For BeGa2O4 (P2_1/m), the share of Ga replaced by Al is varied until the density reaches 3.07 g/cm³, within 0.08 g/cm³. Each value comes from PBE in the unnamed plane-wave code. Settings available for runs: 0, 25, 50, 75 and 100 %. Intermediate values are not covered.

The first run, at 100 %, gives 2.85 g/cm³. Since the first run already sat at the end of the range and fell short of the target, only settings on one side are left. Next is 50 %: 3.63 g/cm³. A straight line through the two latest runs hits the target near 86 %, so the next run is at 75 %. It gives 3.25 g/cm³. The search ends without a match. The target of 3.07 g/cm³ falls between the results of the neighbouring settings 75 % and 100 %, and both miss it by more than the tolerance. 75 % comes closest, at 3.25 g/cm³. Linear interpolation puts the target near 86 %.